The question addressed here is which share of Ba replaced by Sr brings the band gap of BaO2 (I4/mmm) to 3.510 eV, to within 0.040 eV, and it is answered by a series of r2SCAN+D3(BJ) calculations with the unnamed code. All calculations start from crystal structures that had been relaxed beforehand with r2SCAN. Within the present set of calculations, the setting can take only the values 0, 25, 50, 75 and 100 %, and values in between are not accessible.

Starting at 25 %, we obtain 2.883 eV. The result lies below the target. One run alone does not reveal the direction in which to move, so we try 75 % next and obtain 3.273 eV.

Moving on in the same direction, as the last step did not go far enough, we calculate at 100 % and obtain 3.484 eV. Since this falls inside the tolerance, the search ends, after three runs in total.